Objective: identify which of 12 crystals of space group P-43m has a lattice parameter a of 5.961 Å, within 0.060 Å. The lattice parameter a is calculated with r2SCAN+D3(BJ) in VASP, one candidate at a time.

The candidates and their known mean atomic mass values are as follows.

| candidate | mean atomic mass (u) |
|---|---|
| GeI4 | 116.05 |
| Si5C3 | 22.06 |
| PbBr4 | 105.36 |
| Al3InN4 | 31.47 |
| Al3InAs4 | 61.93 |
| Ga4SbAs3 | 78.18 |
| SnBr4 | 87.67 |
| Al3InSb4 | 85.35 |
| SiBr4 | 69.54 |
| In4AsP3 | 78.39 |
| KSrIn3P4 | 66.12 |
| Al3InP4 | 39.96 |

Within crystals of space group P-43m, earlier results link a higher mean atomic mass to a larger lattice parameter a in most cases. The selection relies on this. The search starts with Al3InSb4, which gives 6.242 Å. The result is above the target, so the next candidate has a lower mean atomic mass: SiBr4, at 69.54 u. It gives 5.614 Å. Joining the last two results by a straight line gives a mean atomic mass of roughly 78.28 u for the target. The closest candidate left is Ga4SbAs3, with 78.18 u. It gives 5.761 Å. Since the value falls short of the target, In4AsP3 is chosen next for its higher mean atomic mass of 78.39 u. Result: 5.927 Å. This is the crystal sought, and the search ends.